# Tuning the volume per atom of Rb (bcc) by share of Rb replaced by Na

This entry seeks the share of Rb replaced by Na at which Rb (bcc) has a volume per atom of 37.051 Å³. A deviation of 2.000 Å³ is accepted. The runs use PBEsol in Quantum ESPRESSO 7.5. The permitted settings are 0, 33.3, 66.7, 83.3 and 100 %. Runs at other settings are not possible.

At 83.3 % the result is 44.119 Å³. The target is lower. With one run only, the way to go is unclear. The next run is at 100 %. It gives 36.360 Å³. The result matches the target of 37.051 Å³ within the tolerance. The search stops after two runs.